# Finding the biaxial strain in the (0001) plane that gives CaSi2 (R-3m) a chosen in-plane stress

We look for the biaxial strain in the (0001) plane at which CaSi2 (R-3m) has an in-plane stress of -3.895 GPa, within 0.400 GPa, using PET-OMat-S in UPET. We can run the calculations at -2.4, -1.2, +1.2 and +2.4 %, and at no other settings.

Our first run is at +2.4 %. It yields 3.337 GPa. The value so far is too high. Since more stretching needs more tensile stress, the next run uses +1.2 %, which gives 1.774 GPa. A straight line through the last two runs reaches the target at about -3.2 %. The nearest available setting is -2.4 %, which gives -4.103 GPa. The result lies within the tolerance, and the search is done after three runs.

The following table gives each of these runs in turn, from first to last.

```
strain (%),in-plane stress (GPa)
2.4,3.337
1.2,1.774
-2.4,-4.103
```